**Finding the share of O replaced by S that gives BaO (rock salt) the wanted lattice parameter a**

The question is at which share of O replaced by S the lattice parameter a of BaO (rock salt) reaches 5.5126 Å, within 0.0400 Å. We answer it with PBEsol calculations in Quantum ESPRESSO 7.5. We can only run the calculation at a fixed set of settings, namely 0, 25, 50, 75 and 100 %.

We start at 100 % and get 6.3426 Å. So the opening run was at the edge of the range, and it gave too high a value. There is no room to go further out, which means every remaining candidate is on one side. We take 75 % next and get 6.1924 Å. We're closer but still short of the target, so we go on to 50 %. That gives 6.0110 Å. The last step helped but didn't get us there, so we push on to 25 %, which gives 5.7878 Å. Right direction, not far enough. So we continue to 0 % and get 5.5115 Å. Since this is within the tolerance of the target value, there is no need for another run. An interpolation between the runs puts an exact 5.5126 Å at roughly 0.1 %.